The task is to identify which of 13 crystals of three elements has a formation energy of -1.37 eV/atom, within 0.07 eV/atom. The formation energy is calculated for one candidate at a time with PBEsol in CP2K 2026.2. Known values of the mean atomic mass for the candidates are as follows.

```
candidate   structure  mean atomic mass (u)
CsBaBr3          Pnma                   102
GaAgRe2        P4/mmm                   138
FeRhSi          P-62m                    62
RbAu3Se2        P-3m1                   139
CrMoN2           Pmm2                    44
Mg4AsCl5        P-62m                    35
Co2Pd3Si10     I4/mmm                    48
Li2AgSn         F-43m                    60
TaRuN2            P-6                    78
Hg5Se2S3          R3m                   126
Zr2SiN4            Pm                    38
Ti4Al7Pt         Pmmm                    48
Sc3SN2           Immm                    32
```

Among crystals of three elements, a higher mean atomic mass has in earlier results mostly gone with a higher formation energy. The choice of candidates is guided accordingly.

The search begins with Hg5Se2S3. Its formation energy is calculated as -0.20 eV/atom. With the result too high, a candidate with a lower mean atomic mass is selected, namely FeRhSi at 62 u. It yields -0.43 eV/atom. To lower the result, the next crystal has a lower mean atomic mass: Sc3SN2, at 32 u. Its calculation gives -2.02 eV/atom. The linear estimate based on the last two results corresponds to a mean atomic mass of approximately 44 u. The next candidate is therefore CrMoN2, with 44 u, which gives -0.63 eV/atom. A straight line through the last two results puts the target at a mean atomic mass of about 38 u. Of the remaining candidates, Zr2SiN4 comes nearest (38 u), and it gives -1.22 eV/atom. Since the result exceeds the target, the next candidate should have a lower mean atomic mass. This is Mg4AsCl5 (35 u), which gives -1.38 eV/atom. This is the crystal in question, and no further candidates are examined.